Worked example: choosing from crystals that contain sodium by maximum zone-centre phonon frequency without LO shift

Here we search 15 crystals that contain sodium for a maximum zone-centre phonon frequency without LO shift of 398.4 cm⁻¹, allowing 20.0 cm⁻¹ either way. Every calculation is a PET-OMAD-S run in UPET 0.3.1, made for one candidate before moving on. We begin with the volume per atom of each candidate, known from previous calculations and set out below.

```
candidate   structure  volume per atom (Å³)
NaInSe2          R-3m                  23.8
Na2InPb         F-43m                  27.2
NaCNO             R3m                  14.3
NaLiGe2            C2                  20.1
NaCdSb         P4/nmm                  27.0
Na2LiCuSe2      P-6m2                  19.7
Na2AuSn         F-43m                  20.8
NaGe2       CdI2 type                  23.4
Na3VTe4         P-43m                  52.7
Na2HgO2        I4/mmm                  15.4
Na2Cd3Te4       P-43m                  33.6
NaAuPb           Fmmm                  24.2
NaCoO2           R-3m                   9.3
Na2Ca3Te4       P-43m                  40.6
Na5ICl4        P4/mmm                  25.1
```

In earlier results for crystals that contain sodium, those with a larger volume per atom have mostly had a lower maximum zone-centre phonon frequency without LO shift, so we choose candidates with this in mind.

The first candidate is Na2AuSn, whose maximum zone-centre phonon frequency without LO shift comes out at 205.3 cm⁻¹. To bring the value up, we move to Na2HgO2, whose volume per atom of 15.4 Å³ is smaller. Its result is 624.5 cm⁻¹. A linear estimate from the last two results points to a volume per atom of roughly 18.3 Å³. Among those not yet tried, Na2LiCuSe2 lies nearest with 19.7 Å³, and we obtain 460.1 cm⁻¹. A straight line through the last two results puts the target at a volume per atom of about 21.3 Å³. Of the candidates left, NaLiGe2 (20.1 Å³) comes nearest, and it gives 410.2 cm⁻¹. The answer is NaLiGe2, which gives 410.2 cm⁻¹. This took four runs.